### Choosing among crystals of space group P-3m1 by minimum direct gap

Which crystal has a minimum direct gap of 2.45 eV, within 0.10 eV? There are 13 crystals of space group P-3m1 to choose from. We calculate the minimum direct gap for one at a time, with PBEsol in VASP 6.6.1. Each candidate's formation energy is known from earlier calculations and is shown in the table.

```
candidate   formation energy (eV/atom)
Na3BrCl2                       -1.7789
SrCa2S3                        -2.1904
CaBe2Sb2                       -0.2909
YAl2InO6                       -2.8571
Cs2PtSi2                       -0.0118
Na4PdPtC4                       0.0504
Ba3Nb2PbO9                     -2.7198
LiGaS2                         -0.9268
KIrS2                          -0.7547
CdPb2S3                        -0.5349
Cs2SnF6                        -2.7868
K3NaTe2O8                      -1.4302
Hf2SeN2                        -1.7993
```

Among crystals of space group P-3m1, a higher formation energy mostly goes with a smaller minimum direct gap. This is known from earlier results, and it guides our choice.

The search begins with KIrS2, which gives 1.35 eV. This is too low. So we pick a crystal with a lower formation energy: K3NaTe2O8, with -1.4302 eV/atom. It gives 2.47 eV. This matches the target of 2.45 eV, so this crystal is the answer.